Volume per atom of LaMg (CsCl type) as a function of strain along [001] under uniaxial stress

Calculations with r2SCAN in the unnamed code are used to find a suitable strain along [001] under uniaxial stress for LaMg (CsCl type). The target is a volume per atom of 31.37 Å³. The tolerance is 0.02 Å³. Runs are possible only at the following settings: -2, -1, 0, +1 and +2 %.

The starting setting is 0 %. The calculated value there is 31.53 Å³.

The value so far is too high. Since stretching a crystal usually gives it more volume, the next setting is taken from the side this points to. That setting is −1 %. It gives 31.46 Å³.

A linear estimate from the last two runs puts the target near −2.3 %. The closest setting that can be used is −2 %. It gives 31.38 Å³.

The result is close enough to the target. The search finishes after three runs.